The aim is the biaxial strain in the (001) plane that brings the volume per atom of Si2GeSnO8 (Cmmm) to 9.36 Å³, within 0.02 Å³. Calculations with PBE in GPAW 26.7.0 answer this. Calculations are available only at -1.6, -0.8, 0, +0.8 and +1.6 %.

A first run at 0 % gives 9.57 Å³. Because stretching a crystal usually gives it more volume, a value that is too high calls for −1.6 %. This gives 9.36 Å³. With 9.36 Å³ at −1.6 %, the target of 9.36 Å³ is reached after two runs.